The question is which of 14 crystals that contain titanium reaches a Drude plasma energy of 3.457 eV, to within 0.100 eV. Each candidate is calculated separately with r2SCAN, using the unnamed code.

The table below lists the Fermi velocity for each candidate. These values come from earlier calculations.

| candidate | structure | mean Fermi velocity (×10⁵ m/s) |
|---|---|---|
| TiMoC | P3m1 | 2.02 |
| TiCu | P3m1 | 2.08 |
| TiCuPtW | P4mm | 2.24 |
| TiAlRu | I4mm | 2.79 |
| TiMoGe | P3m1 | 2.83 |
| TiTaSi2 | R-3m | 4.39 |
| TiAl2Mo | I4/mmm | 4.92 |
| HfTiAsC | P3m1 | 2.84 |
| TiNbSiGe | Cmm2 | 4.53 |
| TiTaC | P3m1 | 2.88 |
| TiIrRuGe | P4mm | 2.94 |
| TiNbCN | R3m | 6.46 |
| TiMoN | R3m | 4.15 |
| TiIrWMo | F-43m | 3.76 |

Earlier results for crystals that contain titanium show that those with a higher Fermi velocity mostly have a higher Drude plasma energy. This rule guides the choice of the next candidate.

Candidate 1 is TiTaSi2, with a calculated Drude plasma energy of 4.555 eV.

To lower the result, we choose a lower Fermi velocity. The candidate TiIrRuGe (2.94 ×10⁵ m/s) gives 3.681 eV.

Linear estimate from the last two results: Fermi velocity about 2.57 ×10⁵ m/s. The nearest remaining candidate, TiAlRu at 2.79 ×10⁵ m/s, gives 2.317 eV.

Too low. Following the rule of thumb, we pick TiTaC, with a higher Fermi velocity of 2.88 ×10⁵ m/s. The result is 4.405 eV.

The value exceeds the target, so a crystal with a lower Fermi velocity comes next. For TiMoGe, with 2.83 ×10⁵ m/s, the result is 3.208 eV.

The result is below the target. The next choice is a crystal with a higher Fermi velocity: HfTiAsC, at 2.84 ×10⁵ m/s. It gives 3.551 eV.

This result is within the tolerance, so this is the crystal being sought.